The goal is to find the biaxial strain in the (0001) plane at which the minimum direct gap of La2SO2 (P-3m1) comes to 3.847 eV, give or take 0.005 eV. The tool for this is LAK, run in VASP 6.6.1. Runs were possible at a fixed set of values, namely 0, +0.8, +1.6 and +2.4 %.

We start at 0 %. The result is 3.747 eV. The first result, from an end of the range, was too low. All remaining settings lie on one side of it. The next choice is +1.6 %. That run returns 3.814 eV. Following a straight line through the last two points leads to about +2.39 %. The nearest setting on offer is +2.4 %, and it yields 3.847 eV. That counts as a match for 3.847 eV. The search stops after three runs.